I sought the pressure at which the density of VAlSe2O2 (P-6m2) comes to 5.39 g/cm³ with a tolerance of 0.02 g/cm³, running PBE+D3(BJ) calculations in VASP 6.6.1 at several settings. Calculations are available only at the following settings: 0, 2, 4 and 6 GPa.

A first calculation at 0 GPa yields 5.09 g/cm³. The search has so far produced a value that is too low. As pressure raises the density, the setting to try next is 4 GPa. Its result is 5.38 g/cm³. With this result inside the tolerance, no further runs are needed. The search took two runs.